Calculations with LDA, performed in GPAW, are used to determine the number of layers at which GaSe (P-6m2) attains an electron affinity of 4.18 eV, to within 0.01 eV. Relaxation of the crystal structures was carried out in advance with PBE+D3(BJ). The set of settings at which calculations were possible is limited to 1, 2, 3 and 4 layers.

The search begins at 3 layers, where the value obtained is 4.44 eV.

Being too high, the first value calls for a second run, since the appropriate direction cannot be inferred from one result. At 4 layers, the value is 4.47 eV.

Since the value moved away from the target, the search turns to the other side, where a calculation at 2 layers gives 4.34 eV.

The direction was correct but the step too small. A further run at 1 layer yields 4.18 eV.

This lies within the tolerance around the target of 4.18 eV, and the search ends after four runs.